### Selection from crystals of space group I-4m2 for a given band gap

Looking among 14 crystals of space group I-4m2 for a band gap of 0.42 eV within 0.09 eV. Band gap is calculated for one candidate at a time, with PBEsol in VASP 6.6.1.

Earlier calculations give the formation energy of each candidate:

```
candidate    formation energy (eV/atom)
NbVO4                            −2.565
Cu2AgPt                          −0.001
Si4Ge5Pb                          0.115
Lu2AsPO8                         −2.841
ZrVCoSi2                         −0.617
LiCr4BiO8                        −1.861
Au4IN                             0.518
AlGa2As2P                        −0.374
NbAlO4                           −2.871
AgSbTeSe                         −0.063
Ga5As2P3                         −0.359
Al3GaIn4As8                      −0.286
MgZn2Se2S                        −0.873
LaNbSi2O8                        −2.897
```

Among crystals of space group I-4m2, a higher formation energy has mostly gone with a smaller band gap in earlier results. The choice follows this.

1. Beginning with Au4IN, the result is 0.00 eV.
2. That is too low, so the next candidate has a lower formation energy: Si4Ge5Pb, with 0.115 eV/atom. It gives 0.00 eV.
3. The value lies below the target, and a candidate with a lower formation energy is taken: Ga5As2P3 (−0.359 eV/atom), which gives 1.17 eV.
4. Linear estimate from the last two results: formation energy about −0.055 eV/atom. Closest remaining is AgSbTeSe, at −0.063 eV/atom, giving 0.00 eV.
5. The last two results, joined by a straight line, reach the target at a formation energy of approximately −0.169 eV/atom. The next candidate is therefore Al3GaIn4As8 (−0.286 eV/atom), giving 0.36 eV.

It is within tolerance, so this is the crystal sought.